## Screening crystals that contain sulfur by maximum zone-centre phonon frequency without LO shift

Question: which of 8 crystals that contain sulfur has a maximum zone-centre phonon frequency without LO shift of 272 cm⁻¹, within 5 cm⁻¹? The maximum zone-centre phonon frequency without LO shift is calculated with MACE-MPA-0 in MACE 0.3.16, one candidate at a time.

Earlier calculations give the mean nearest-neighbour distance of each candidate:

| candidate | mean nearest-neighbour distance (Å) |
|---|---|
| RbLuSO (R3m) | 2.60 |
| Co2NiSn2S2 (C2/m) | 2.32 |
| RbYSO (Pmm2) | 2.46 |
| Li6HS2I (C2) | 2.22 |
| CdTe4S (Pmn2_1) | 2.70 |
| BaMnS3 (P6_3/mmc) | 2.55 |
| Co3PtSiS2 (R-3m) | 2.28 |
| HgPb2S3 (Immm) | 2.84 |

For crystals that contain sulfur, a larger mean nearest-neighbour distance has mostly gone with a lower maximum zone-centre phonon frequency without LO shift in earlier results, and the choice follows this. Starting with BaMnS3, the calculation gives 303 cm⁻¹. Too high, so next a crystal with a larger mean nearest-neighbour distance: RbLuSO, at 2.60 Å. It gives 356 cm⁻¹. RbLuSO moved the result away from the target, against the rule of thumb. So mean nearest-neighbour distance is not all that counts. The search continues. Since the value is too high, the next candidate has a larger mean nearest-neighbour distance: CdTe4S, with 2.70 Å. Result: 271 cm⁻¹. That is the crystal we were looking for, found after three runs.